# Screening crystals of space group R-3m by minimum direct gap

Task: among 16 crystals of space group R-3m, find one with a minimum direct gap of 6.656 eV to within 0.100 eV. Candidates are calculated one after another with PBE+D3(BJ) in Quantum ESPRESSO.

Each candidate's mean nearest-neighbour distance is known from previous calculations and listed below.

\begin{tabular}{lr}
\hline
candidate & mean nearest-neighbour distance (Å) \\
\hline
CdBr2 & 2.795 \\
Cd2I3Cl & 2.878 \\
Bi2Se3 & 2.904 \\
LiLaBr4 & 2.956 \\
ZnSiN2 & 1.985 \\
NaInSe2 & 2.824 \\
Bi2Te3 & 3.103 \\
NaSbTe2 & 3.097 \\
MgZnO2 & 2.115 \\
PbBi6Te10 & 3.113 \\
LiAlO2 & 1.961 \\
CdCl2 & 2.652 \\
Bi2S3 & 2.777 \\
MgAl2Se2S2 & 2.303 \\
Bi2TeSe2 & 2.947 \\
NaSbSe2 & 2.905 \\
\hline
\end{tabular}

The choice is guided by earlier results for crystals of space group R-3m, where a larger mean nearest-neighbour distance mostly came with a smaller minimum direct gap.

First candidate: LiLaBr4, with a minimum direct gap of 1.993 eV. That falls short. Trying a smaller mean nearest-neighbour distance with LiAlO2 (1.961 Å) gives 6.615 eV. That settles it: this is the crystal we were looking for.